Screening of crystals that contain nickel by formation energy

Task: among 11 crystals that contain nickel, find one with a formation energy of -0.12 eV/atom ± 0.02 eV/atom. Candidates are calculated one by one with PBE in VASP 6.6.1.

Values of mean nearest-neighbour distance for the candidates are known from earlier calculations and are given in the following table.

| candidate | structure | mean nearest-neighbour distance (Å) |
|---|---|---|
| NiAgAsBr | R3m | 2.5286 |
| NiGe | Pmmn | 2.3773 |
| Ni4Te3Se | P-6m2 | 2.6068 |
| CoNi2Ir3Si3 | P3m1 | 2.3965 |
| MnFe2Co8Ni | Cmm2 | 2.4630 |
| Ni3Pt | R-3m | 2.5086 |
| In3Ni3Sb2 | Pmm2 | 2.6270 |
| RbScNiN2 | P-4m2 | 2.2739 |
| NiRuSi2 | Pmc2_1 | 2.3510 |
| In2Ni3Sb2 | C2/m | 2.6305 |
| NiPd5SiGe2 | Pm | 2.4650 |

For crystals that contain nickel, a larger mean nearest-neighbour distance has mostly been found together with a higher formation energy in earlier results. The next candidate was selected on this basis.

The search begins with NiGe, which gives -0.21 eV/atom.

The value falls short of the target. A larger mean nearest-neighbour distance is chosen, that of CoNi2Ir3Si3 (2.3965 Å), giving -0.12 eV/atom.

This matches the target within the tolerance, and the search ends with this crystal.